Finding the strain along [1-100] under uniaxial stress that gives CaSi2 (R-3m) a chosen mean nearest-neighbour distance

Here the strain along [1-100] under uniaxial stress serves as the setting to be tuned. The goal is a mean nearest-neighbour distance of 2.6251 Å for CaSi2 (R-3m), within 0.0010 Å, as calculated with PBEsol in Quantum ESPRESSO. The available runs cover the settings -2.4, -1.2, 0, +1.2 and +2.4 %. No other setting can be run.

The initial setting is 0 %. It gives 2.6218 Å. It is known that stretching a crystal usually moves its atoms apart. With the current value too low, this fixes the side on which the next setting lies. The run at +2.4 % gave 2.6290 Å. A linear estimate puts the target at roughly +1.1 %. The nearest setting, +1.2 %, gives 2.6252 Å. With this result, the target of 2.6251 Å is met within the tolerance. The search is complete.